### Finding the biaxial strain in the (001) plane that gives TaNbP2 (Imm2) a chosen density

Using PBEsol in VASP, we search for the biaxial strain in the (001) plane at which the density of TaNbP2 (Imm2) comes to 8.71 g/cm³, allowing a deviation of 0.01 g/cm³. The calculations cover only the settings 0, +1, +2 and +3 %.

The first run, at +2 %, gives 8.80 g/cm³. The value so far is too high. Since stretching a crystal usually lowers its density, the next run moves to +3 %, which gives 8.71 g/cm³. With this value inside the tolerance, the search stops. It takes two runs in all.